Finding the biaxial strain in the (0001) plane that gives SiSnC2 (P3m1) the wanted minimum direct gap

At what biaxial strain in the (0001) plane does SiSnC2 (P3m1) reach a minimum direct gap of 3.190 eV, within 0.010 eV? To find out, I run calculations with GLLB-SC in GPAW 26.7.0. These calculations start from structures relaxed earlier with PBEsol. Runs are possible only at the following settings: -2.25, -1.5, -0.75 and 0 %.

I start at −0.75 %, which gives 3.156 eV.

That is lower than wanted. A second run at 0 %, to find the direction, gives 3.213 eV. The search ends without a match. The target of 3.190 eV lies between the results of −0.75 % and 0 %, which are neighbours among the available settings, yet both fall outside the tolerance. 0 % comes closest, at 3.213 eV. Interpolating linearly between the two gives about −0.30 % for the target.